Searching among crystals that contain hafnium for a wanted band gap

Which of 13 crystals that contain hafnium has a band gap of 0.377 eV, within 0.030 eV? To find out, I calculated the band gap for one candidate at a time. I used WC in FLEUR. The crystal structures had been relaxed with PBE+D3(BJ) before these calculations.

For all candidates, the mean atomic mass is already available. The following table lists it.

| candidate | structure | mean atomic mass (u) |
|---|---|---|
| HfPtSe4 | P2/m | 115 |
| Hf5Se8S2 | P-3m1 | 106 |
| HfSeS | P3m1 | 97 |
| HfPtS4 | P2/m | 84 |
| HfSn3Se8 | P-3m1 | 97 |
| ZrHfSe2S2 | Pm | 82 |
| HfSnS4 | C2/m | 71 |
| HfS2 | CdI2 type | 81 |
| Hf5Se8S2 | P3m1 | 106 |
| HfTe2 | CdI2 type | 145 |
| HfSe2 | CdI2 type | 112 |
| ZrHf3S8 | P-3m1 | 74 |
| HfPtSe2S2 | Pm | 99 |

Earlier results for crystals that contain hafnium show a trend. Those with a higher mean atomic mass mostly have a smaller band gap. We use this to guide the choice.

First, HfSe2 is calculated. The result is 0.181 eV. This result is too low. So the next candidate should have a lower mean atomic mass. I chose HfSeS, with a mean atomic mass of 97 u. It gives 0.449 eV. The last two results define a straight line. On this line, the target lies at a mean atomic mass of about 101 u. The next candidate is HfPtSe2S2, with 99 u. It gives 0.353 eV. The target of 0.377 eV is met within the tolerance. The search over crystals took three runs.